Searching crystals of space group Cmcm that contain oxygen for a chosen Young's modulus

The question was which of 13 crystals of space group Cmcm that contain oxygen reaches a Young's modulus of 192.3 GPa within 5.0 GPa, and we answered it by calculating one candidate at a time with SevenNet-l3i5 in SevenNet. The volume per atom of every candidate is available from earlier calculations and is collected here.

\begin{tabular}{lr}
\hline
candidate & volume per atom (Å³) \\
\hline
YBiSeO2 & 18.8 \\
MgHf2O5 & 13.5 \\
CaIrS2O & 16.9 \\
MgZr2O5 & 14.0 \\
Hf2ZnO5 & 13.7 \\
MgMoO4 & 13.9 \\
SrZnTeO & 22.5 \\
MgGe2O5 & 11.1 \\
LiTaO3 & 14.7 \\
ZnSi2O5 & 9.9 \\
LaGdCuO4 & 13.9 \\
CaHf2O5 & 14.7 \\
ZnGe2O5 & 11.2 \\
\hline
\end{tabular}

Among crystals of space group Cmcm that contain oxygen, a larger volume per atom has mostly gone with a lower Young's modulus in earlier results, and this guides which candidate to try.

1. We started with ZnGe2O5, which gives 162.3 GPa.
2. As this falls short of the target, we moved to ZnSi2O5, a crystal with a smaller volume per atom (9.9 Å³), which gives 191.8 GPa.

The result falls within the tolerance, so this is the crystal the search was looking for.